The target is a band gap of 1.936 eV for Se2C (Pnma), with a tolerance of 0.090 eV. The setting varied is the pressure. Each run uses HSE06+D3 in VASP 6.6.1. The set of possible settings was limited to 0, 2, 4 and 8 GPa.

The starting point is 0 GPa. It gives 3.236 eV. Since the first setting lies at one end of the range, a result that is too high leaves only one side open. The search moves to 4 GPa. This run gives 1.998 eV. The result falls within the tolerance. In total, the search took two runs.